The search covers 9 crystals that contain aluminium. Goal: an effective electron mass of 0.36 mₑ, within 0.01 mₑ. Each candidate is run separately with PBEsol in VASP 6.6.1.

Candidates and their minimum direct gap, from earlier calculations:

```
candidate    structure  minimum direct gap (eV)
Y2Sc2AlInN6       P2/m                    0.847
Al4As3P           Pmm2                    1.291
MgZnAl4O8        F-43m                    4.421
YAl2GaN4            Cm                    2.658
AlInCdO4           R3m                    1.086
Al4GaAsP4          R3m                    1.736
AlIn4AsP4         Imm2                    0.725
AlAgTe2          P-4m2                    0.565
SrAl2SnO6        I-42m                    0.893
```

In earlier results on crystals that contain aluminium, minimum direct gaps and effective electron masses mostly rise together: a larger minimum direct gap, a larger effective electron mass. That guides the choice. To begin, Al4As3P was calculated. It gives 0.30 mₑ. The last result is below the target, so the search moves to a larger minimum direct gap. Al4GaAsP4, with 1.736 eV, gives 0.32 mₑ. Linear estimate from the last two results: a minimum direct gap near 2.626 eV. Of the remaining candidates, YAl2GaN4, at 2.658 eV, comes nearest. Result: 0.24 mₑ. The rule of thumb fails for YAl2GaN4, whose result drifted from the target. More than minimum direct gap is at work. To bring the value up, the next candidate has a larger minimum direct gap: MgZnAl4O8 (4.421 eV). It returns 0.36 mₑ. With this result, the crystal sought is identified.